# Lattice parameter c among crystals of space group P-42m that contain phosphorus

In this part we want to find which of 12 crystals of space group P-42m that contain phosphorus has a lattice parameter c of 5.797 Å, within 0.030 Å. The lattice parameter c is calculated for one candidate at a time with GFN1-xTB in tblite. We already have the mean atomic mass for all candidates. It is given in the following table.

```
candidate  mean atomic mass (u)
Al4As2PN                   37.8
Al4SbAsP2                  45.8
In4As2PN                   81.8
B4SbAs2P                   43.2
In4SbAsP2                  89.7
Al4SbAs2P                  51.3
Al2GaInP4                  45.3
Ga4SbAs2P                  72.7
In4SbAs2P                  95.2
AlGa2InP4                  50.6
AlGaIn2P4                  56.3
Ga4SbAsP2                  67.2
```

Earlier results for crystals of space group P-42m that contain phosphorus show that those with a higher mean atomic mass mostly have a larger lattice parameter c. We used this to guide which candidate to try. We started with Al4SbAs2P, which gives 5.654 Å. The result is too low. AlGaIn2P4, with a mean atomic mass of 56.3 u, is a candidate with a higher mean atomic mass, and it gives 5.763 Å. Since this is too low, the next candidate should have a higher mean atomic mass. We chose Ga4SbAsP2 (67.2 u) and got 5.782 Å. That is close enough, so this is the one.